### Which of the crystals that contain germanium has the wanted effective electron mass

This search covers 9 crystals that contain germanium. The target effective electron mass is 0.385 mₑ, with a tolerance of 0.020 mₑ. One candidate at a time is calculated with PBE+D3(BJ), using the unnamed code.

For each candidate, earlier calculations provide the band gap. The table collects these values.

```json
[
  {"candidate": "PbGeO3 (Cmcm)", "band gap (eV)": 1.6},
  {"candidate": "GeSnS4 (I4_1/a)", "band gap (eV)": 1.0},
  {"candidate": "SiGeS4 (Pbcm)", "band gap (eV)": 1.9},
  {"candidate": "SiGeS4 (Pccm)", "band gap (eV)": 2.0},
  {"candidate": "Ga4GeS8 (C2/m)", "band gap (eV)": 0.5},
  {"candidate": "GeSiC2 (P-6m2)", "band gap (eV)": 1.3},
  {"candidate": "GeSn2Se3S3 (P31m)", "band gap (eV)": 0.5},
  {"candidate": "Ge3SnS8 (I-42m)", "band gap (eV)": 0.9},
  {"candidate": "HfTi2GeO8 (Pmm2)", "band gap (eV)": 2.3}
]
```

We use a rule from earlier results for crystals that contain germanium. In these crystals, the effective electron mass mostly rises with the band gap. So a larger band gap points to a larger effective electron mass. The first crystal tried is Ga4GeS8. The result is 0.149 mₑ. The value is too low. We therefore choose a crystal with a larger band gap. That crystal is GeSnS4, with 1.0 eV. It gives 0.203 mₑ. This result is too low. A crystal with a larger band gap is tried next. That is PbGeO3, with a band gap of 1.6 eV. It gives 0.584 mₑ. A linear estimate from the last two results points to a band gap of about 1.3 eV. The closest remaining candidate is GeSiC2, with 1.3 eV. Its result is 0.398 mₑ. This crystal meets the target within the tolerance. No further candidates are needed.